### Reaching a target work function in WTe2 (single layer) by varying the biaxial strain in its plane

Goal: a work function of 4.49 eV for WTe2 (single layer), within 0.01 eV, by choosing the biaxial strain in its plane. Method: PBEsol, run in GPAW 26.7.0. Only the settings -1.5, -0.75, 0, +0.75 and +1.5 % are open to us.

The first run, at 0 %, gives 4.43 eV.

This value is too low. One run does not show which way to go. So a second run is made at -0.75 %, and it gives 4.37 eV.

The last two runs define a straight line. That line hits the target at roughly +0.75 %. The run at +0.75 %, the nearest setting, gives 4.49 eV.

The result is close enough to 4.49 eV. The search is complete after three runs.